Re (hcp): finding the biaxial strain in the (10-10) plane that gives a chosen minimum optical phonon frequency

The task is to find the biaxial strain in the (10-10) plane that gives Re (hcp) a minimum optical phonon frequency of 115.3 cm⁻¹, to within 1.0 cm⁻¹. The minimum optical phonon frequency is calculated with PBEsol in VASP 6.6.1. Runs are possible at -3, -1.5, 0, +1.5 and +3 % and at no other setting.

At 0 %, the calculation yields 85.7 cm⁻¹. The value falls short of the target. To learn the direction, we try -1.5 %, which gives 115.8 cm⁻¹. This lies within the tolerance. The search ends here. By interpolation, a value of precisely 115.3 cm⁻¹ corresponds to about -1.48 %.